The minimum direct gap is calculated with LDA in GPAW for one candidate at a time, until one of 14 crystals of space group Cm gives 1.446 eV within 0.100 eV. The calculations were based on structures previously relaxed with PBEsol.

The mean atomic mass, already known for each candidate, is listed below.

| candidate | mean atomic mass (u) |
|---|---|
| ZrWMoO8 | 45.36 |
| AlGaIn2Se6 | 80.02 |
| Al2GaSb2As | 73.69 |
| MgCd5TeSe5 | 92.40 |
| Al7Ga2As6P3 | 48.38 |
| MgZn2CdTe4 | 97.23 |
| Al2GaInN4 | 36.82 |
| AlGa3O6 | 33.21 |
| Mg4Te2SeS | 57.93 |
| AlSbN2 | 44.19 |
| Cs2Ge2I3Br3 | 103.15 |
| CsSrCl3 | 65.38 |
| GaIn2N3 | 56.90 |
| Sc3GaInN5 | 38.94 |

In choosing among the candidates, use is made of the observation that, for crystals of space group Cm, a higher mean atomic mass mostly goes with a smaller minimum direct gap. For AlSbN2, the first candidate, the minimum direct gap comes out as 1.330 eV. Too low. A lower mean atomic mass is chosen next, that of Sc3GaInN5 (38.94 u), which yields 1.384 eV. The search among the crystals ends here, since this one fulfils the condition.